Goal: find the biaxial strain in the (010) plane at which Al2GaInO6 (Cm) has a band gap of 4.83 eV, within 0.03 eV. We use PBE0@PBE calculations in GPAW. Structure relaxation was done with PBEsol prior to the calculations listed here. The data set covers 0, +1.5, +3 and +4.5 % and no other settings.

The first run, at 0 %, gives 5.21 eV. The first run used a setting at one end of the range. Its result was too high. Only settings on one side are left. The next run uses +1.5 % and gives 5.04 eV.

Drawing a straight line through the last two results puts the target near +3.4 %. The closest setting we can use is +3 %. The result is 4.84 eV. The target is met within the tolerance. The search ends after three runs.